The question is which pressure brings the volume per atom of NiAgAsBr (R3m) to 20.530 Å³, within 0.090 Å³. Calculations with PBE in SIESTA 5.4.2 answer it. Runs are possible only at 0, 1.5, 3, 4.5 and 6 GPa.

Run one is at 1.5 GPa. It gives 20.023 Å³.

The value so far is too low. It is known that pressure lowers the volume per atom. This points to 0 GPa. The run there gave 20.568 Å³.

This matches the target within the tolerance. The search ends here.

Exactly 20.530 Å³ corresponds to about 0.10 GPa, by interpolation between runs.